## Searching crystals that contain lithium for a wanted net spin moment per atom

Which of 10 crystals that contain lithium has a net spin moment per atom of 0.271 μB, within 0.030 μB? We calculate the net spin moment per atom for one candidate at a time. Each run uses r2SCAN in VASP. These calculations start from structures relaxed with PBE. For each candidate, the density of states near the Fermi level is already known from previous calculations. The table collects them.

| candidate | DOS within 0.2 eV of the Fermi level (states/eV per atom) |
|---|---|
| Li3Fe (Cu3Au type) | 0.489 |
| Li2FeTe2 (P-4m2) | 0.180 |
| LiScFe2O4 (P4/mmm) | 0.270 |
| LiIrF6 (R-3) | 0.826 |
| LiFeAs (P4/nmm) | 0.485 |
| LiCoO2 (P4/mmm) | 0.374 |
| BaLiTiH6 (F-43m) | 0.697 |
| LiRhF6 (R-3) | 0.768 |
| LiTiPbH6 (F-43m) | 0.384 |
| Li2MnZnO4 (P-6m2) | 0.459 |

For crystals that contain lithium, earlier results link two properties. A higher density of states near the Fermi level mostly comes with a smaller net spin moment per atom. We pick candidates with this in mind.

Li2FeTe2 is calculated first. Its net spin moment per atom is 0.800 μB.

This is too high. So we pick a crystal with a higher density of states near the Fermi level: Li3Fe, with 0.489 states/eV per atom. It gives 0.771 μB.

Too high. We move to a higher density of states near the Fermi level and choose LiIrF6 (0.826 states/eV per atom). The result is 0.250 μB.

The tolerance is met. We have found the crystal we were looking for.